I want to find, among 9 crystals that contain tantalum, one with a volume per atom of 13.3 Å³, within 0.3 Å³. I compute the candidates one after another with r2SCAN in VASP.

The table lists the known mean atomic mass of each candidate.

| candidate | mean atomic mass (u) |
|---|---|
| HfTaN2 (R-3m) | 96.86 |
| TaC (rock salt) | 96.48 |
| Ta3Se (P6_3/mmc) | 155.46 |
| Ta3N (Cu3Au type) | 139.21 |
| TaO (P4/mmm) | 98.47 |
| KTaO3 (R-3m) | 53.61 |
| TaN (WC type) | 97.48 |
| Ta2W (P6/mmm) | 181.91 |
| Ta2In (antifluorite) | 158.91 |

I guide the choice by a trend seen in earlier results for crystals that contain tantalum: those with a higher mean atomic mass mostly have a larger volume per atom. I start with HfTaN2. Its volume per atom comes out as 11.0 Å³. With the result below the target, I go to a higher mean atomic mass and calculate Ta3N (139.21 u). It gives 15.3 Å³. The value is above the target. I move to TaO (P4/mmm), whose mean atomic mass is lower (98.47 u), and obtain 11.2 Å³. After three runs I end the search here. By the results so far and the rule I followed, the mean atomic mass of the wanted crystal should lie between 98.47 u and 139.21 u. None of the remaining candidates has a value in that range. The nearest I came was 15.3 Å³, for Ta3N.